### Which pressure gives HgO (rock salt) the wanted Fermi velocity

I looked for the pressure at which the Fermi velocity of HgO (rock salt) comes to 3.483 ×10⁵ m/s, within 0.010 ×10⁵ m/s, using HSE12s in VASP 6.6.1. Structure relaxation was done earlier, with r2SCAN. We can only run the calculations at 0, 4, 8, 12 and 16 GPa.

The first setting is 4 GPa. The result is 3.554 ×10⁵ m/s.

That is too high, and one run does not show which way to go, so the second run is at 8 GPa. It gives 3.613 ×10⁵ m/s.

The linear estimate from the last two runs is about −0.8 GPa. The closest setting available is 0 GPa, giving 3.487 ×10⁵ m/s.

That is within the tolerance of the target, so the search ends here.